To find a crystal among 15 crystals of space group C2/m whose band gap equals 2.7 eV within 0.2 eV, we calculated the band gap candidate by candidate using HSE06 in VASP 6.6.1. Prior to these calculations, the crystal structures were relaxed with PBE.

The mean atomic mass of each candidate is already known and is listed in the following table.

| candidate | mean atomic mass (u) |
|---|---|
| LiAg3Br4 | 81.3 |
| Sc3InN4 | 38.2 |
| AlInCu2O4 | 41.6 |
| K4AgAuSb2 | 88.1 |
| HfMo2SnS8 | 62.1 |
| Bi8Te3Se3 | 163.7 |
| AlGaFe2F10 | 28.5 |
| LaMg2TaO6 | 46.4 |
| Pb5Te2Se3 | 152.8 |
| MnGeS2 | 47.9 |
| Bi4PBrO4 | 101.1 |
| Cs2Ni2PdSe4 | 89.5 |
| Mg2As2O7 | 28.2 |
| HfTiO4 | 48.4 |
| NaLi2Rh3O6 | 36.8 |

For crystals of space group C2/m, a higher mean atomic mass has mostly been found alongside a smaller band gap in earlier results, which informed the order in which candidates were examined.

For the first candidate, NaLi2Rh3O6, we obtain a band gap of 3.2 eV. The value exceeds the target, and we therefore selected HfTiO4, whose mean atomic mass of 48.4 u is higher. Its calculation gives 4.3 eV. Contrary to the rule of thumb, the result for HfTiO4 moved away from the target, indicating that the mean atomic mass is not the sole factor, and the search continued with the remaining candidates. As the value lies above the target, the search continued with Cs2Ni2PdSe4, which has a higher mean atomic mass of 89.5 u and gives 1.8 eV. Going by a linear estimate through the last two results, the target lies at a mean atomic mass near 74.7 u. Among the remaining crystals, LiAg3Br4 is closest with 81.3 u, and it gives 2.6 eV. This candidate is accordingly the crystal in question, which brought the search to an end.